The task: find the pressure at which AlN (wurtzite) has a lattice parameter c of 4.941 Å, give or take 0.005 Å. Each trial is an r2SCAN+D4 calculation run in the unnamed code. Only the settings 0, 3, 6, 9 and 12 GPa are open to us, so we work with these.

As a starting point we take 0 GPa, which gives 4.963 Å.

With the result too high, we use a piece of physics: pressure usually shortens the lattice parameters. That puts the next setting at 6 GPa, and the calculation gives 4.913 Å.

Using a linear estimate through the last two points gives about 2.6 GPa. The nearest setting is 3 GPa, and there the value is 4.938 Å.

The result falls within the tolerance, so the search is finished after three runs.